Task: find the pressure at which the volume per atom of SnO2 (Pa-3) reaches 11.011 Å³, within 0.020 Å³. Calculations with rigid-ion Morse in LAMMPS answer this. Runs are possible only at 0, 2, 4, 6 and 8 GPa.

Starting at 8 GPa yields 10.758 Å³.

Current value: too low. It is known that pressure lowers the volume per atom. Accordingly, 4 GPa comes next and gives 10.927 Å³.

Drawing a straight line through the last two results puts the target at about 2.0 GPa. The run at 2 GPa, the nearest setting, gives 11.017 Å³.

Here the search ends, since the result is within the tolerance.